Using PBEsol in VASP, I search for the pressure that gives Hf2TiNb2C5 (I4mm) a change in volume per atom of -0.75 %, with a tolerance of 0.10 %. Calculations can be run at 2, 4, 6 and 8 GPa, but not at values in between or beyond these.

At 8 GPa, the first calculation yields -2.66 %.

Run one was made at the extreme setting and fell short of the target. With the remaining settings all on one side, 4 GPa came next. Its result was -1.38 %.

From the last two runs, a linear estimate gives roughly 2.0 GPa. I use 2 GPa, as close as the settings allow, and get -0.70 %.

With that, the target is met and no further runs are needed.